Pressure as a control on the mean nearest-neighbour distance of Pb2SeS (R-3m)

Using PBE in CP2K 2026.2, we look for the pressure that brings the mean nearest-neighbour distance of Pb2SeS (R-3m) to 3.007 Å, allowing a tolerance of 0.004 Å. Calculations are available only at the following settings: 0, 1.5, 3 and 4.5 GPa.

At 0 GPa, the initial run returns 3.037 Å.

The current value is too high, and the physics offers a clear guide here: pressure usually brings the atoms closer together. Following this, the search turns to 3 GPa, where the value is 2.982 Å.

Fitting a straight line to the last two results gives an estimate of about 1.6 GPa. The nearest available choice is 1.5 GPa, where the calculation returns 3.008 Å.

That result is close enough to the target, so no further runs are needed. In total the search took three runs.